This section describes a search for the share of Pb replaced by Sr at which the calculated mean nearest-neighbour distance of PbO (P4/nmm) equals 2.3652 Å within 0.0010 Å. All runs used LDA as implemented in SIESTA. Runs are available at 0, 50, 75 and 100 % and at no other settings.

The first run, at 0 %, gives 2.3271 Å.

An undershoot at the very first run, which used the outermost setting, leaves a single direction open. Moving one step in that direction, to 75 %, gives 2.3673 Å.

Since the target is bracketed by the runs at 0 % and 75 %, the next calculation was made at 50 %, within this interval, and yields 2.3645 Å.

This lies within the tolerance, and the search ends here.

Interpolated between the calculated settings, the exact value 2.3652 Å lies at approximately 56.3 %.